We look for the biaxial strain in the (0001) plane that brings the volume per atom of LuYAl2O6 (P-3m1) to 11.25 Å³ within 0.02 Å³, calculating with PBEsol in VASP 6.6.1. Within this protocol, a run can be made at each of -3.6, -2.4, -1.2 and 0 %, and at no setting outside this list.

Run 1 is made at −3.6 %. It gives 10.97 Å³. So far the result is too low. It is known that stretching a crystal usually gives it more volume. The search therefore continues with −1.2 %, and the calculation returns 11.24 Å³. That is within the tolerance, and no further run is needed.